The question taken up next concerns NbAg (P4/mmm): which biaxial strain in the (001) plane gives it a Fermi velocity of 5.26 ×10⁵ m/s, to within 0.01 ×10⁵ m/s? It is settled by calculations with PBE in PySCF 2.15.1. Relaxation of the crystal structures had been carried out with PBEsol before the present calculations. Calculations are available at -3, -1.5, 0, +1.5 and +3 % and at no other settings.

A first calculation is made at 0 % and returns 5.49 ×10⁵ m/s.

The value exceeds the target, but one run alone does not reveal which way the setting should change. A second run at +1.5 % gives 5.28 ×10⁵ m/s.

Moving the same way as before, but further, the next run at +3 % gives 5.26 ×10⁵ m/s.

That is close enough to the target of 5.26 ×10⁵ m/s, so no further run is needed.